Band gap across crystals of two elements

Which of 8 crystals of two elements gives a band gap of 2.893 eV? We accept results within 0.090 eV. Calculations use r2SCANh in the unnamed code, one candidate at a time. All calculations start from structures relaxed with r2SCAN. We list the mean atomic mass of each candidate, which is already known.

```
candidate     structure  mean atomic mass (u)
Li2O       antifluorite                  9.96
Si3Sn              C2/m                 50.74
Si3Ge              C2/m                 39.22
TiO2             rutile                 26.62
SiC                 R3m                 20.05
GaAs        zinc blende                 72.32
Pb3O4              Pbam                 97.94
GaAs               Pa-3                 72.32
```

For crystals of two elements, earlier results link mean atomic mass and band gap. As the mean atomic mass rises, the band gap usually falls. The choice follows that link.

1. For Li2O, the first candidate, we get 6.591 eV.
2. Above target. The next choice is GaAs (zinc blende), with a higher mean atomic mass of 72.32 u. Its result is 1.495 eV.
3. A straight line through the last two points hits the target near a mean atomic mass of 55.21 u. The best remaining match is Si3Sn, at 50.74 u. Its result is 0.766 eV.
4. Against expectation, Si3Sn lands further from the target. Other factors besides the mean atomic mass play a role. Since the value is too low, we look for a lower mean atomic mass. SiC has 20.05 u. It gives 2.946 eV.

This crystal meets the target of 2.893 eV within the tolerance. We stop here, after four runs.